### Target minimum direct gap within sheets that contain gallium: candidate search

The search covers 10 sheets that contain gallium, with a target minimum direct gap of 1.18 eV and a tolerance of 0.08 eV. Calculations are made with PBEsol in the unnamed code, one candidate at a time. The table below lists the mean nearest-neighbour distance of every candidate, as obtained in earlier calculations.

| candidate | mean nearest-neighbour distance (Å) |
|---|---|
| Ga4TeSe2S | 2.44 |
| Li3ScGa2S6 | 2.34 |
| Ga2SbAsTe3Se3 | 2.54 |
| Ga2Sb4Te9 | 2.85 |
| Ga6TeSe3S2 | 2.42 |
| Ga2In2Te5Se | 2.65 |
| GaInTe2 | 2.68 |
| GaSb3Te5Se | 2.82 |
| Ga6Se5S | 2.42 |
| ZnGa2Se4 | 2.41 |

In choosing among the candidates, use is made of the observation that, for sheets that contain gallium, a larger mean nearest-neighbour distance mostly goes with a smaller minimum direct gap.

First, Ga2Sb4Te9 is calculated. Its minimum direct gap is 0.28 eV. The result is too low. Ga2In2Te5Se, whose mean nearest-neighbour distance is smaller at 2.65 Å, follows and gives 0.35 eV. This is too low, so a crystal with a smaller mean nearest-neighbour distance is taken next: Ga4TeSe2S, with 2.44 Å. It gives 1.43 eV. A linear estimate from the last two results places the target near a mean nearest-neighbour distance of 2.49 Å. The closest remaining candidate, Ga2SbAsTe3Se3 at 2.54 Å, yields 0.62 eV. No crystal meeting the target of 1.18 eV was found. The results and the search rule place the required mean nearest-neighbour distance in the interval from 2.44 Å to 2.54 Å, and this interval is not reached by any candidate not yet computed. The result closest to it was that of Ga4TeSe2S, with 1.43 eV.